Matching a wanted mean nearest-neighbour distance among crystals that contain iron

Among 12 crystals that contain iron, we search for one with a mean nearest-neighbour distance of 1.926 Å, within 0.030 Å, calculating each candidate in turn with PET-OMat-S in UPET.

We already know the mean atomic mass for all candidates. Here are the values.

```
candidate    structure  mean atomic mass (u)
FeNiPt2           Pmm2                 126.2
Mn2Zn4FePt        Pmmm                  77.8
La4AlFe3O12      Im-3m                  47.1
FePt3B4             Pm                  85.5
Zn2Fe3RuGe2       I4mm                  68.1
MnFe6Pt           Cmmm                  73.1
TiFe2BiO6           R3                  46.5
ScAl2FeO6        P-3m1                  25.1
Ti2FeNiO6           R3                  30.6
FeCo9            P-6m2                  58.6
FeCo2Pd          P-6m2                  70.0
FeCo2Ni2Ru          Pm                  65.4
```

Among crystals that contain iron, a higher mean atomic mass mostly goes with a larger mean nearest-neighbour distance, according to earlier results. The search uses this to pick its next candidate.

1. First up is La4AlFe3O12, yielding 2.097 Å.
2. Since the value lies above the target, we choose Ti2FeNiO6 for its lower mean atomic mass, 30.6 u. Its result is 1.922 Å.

The result meets the target of 1.926 Å, so this crystal is the answer.